My question here is which of 8 crystals of space group R-3m that contain carbon reaches a net spin moment per atom of 5.09 μB, with a tolerance of 0.01 μB. I answered it by calculating candidates one after another with PBEsol in the unnamed plane-wave code.

For each candidate I already have the volume per atom from previous calculations, which the following table lists.

| candidate | volume per atom (Å³) |
|---|---|
| HfCr4C5 | 9.04 |
| Fe4C3O | 8.02 |
| Gd2C | 22.66 |
| ErNbC2 | 12.41 |
| ErTaC2 | 12.37 |
| ErVC2 | 11.11 |
| TaCrC2 | 9.75 |
| ErZrC2 | 13.58 |

My choice is guided by earlier results for crystals of space group R-3m that contain carbon, in which those with a larger volume per atom mostly also show a larger net spin moment per atom. For ErNbC2, the first candidate, I obtain 0.70 μB. As the value is too low, I went on to Gd2C, whose volume per atom of 22.66 Å³ is larger. The calculation gives 5.09 μB. With this, I have found the crystal sought. The search took two runs.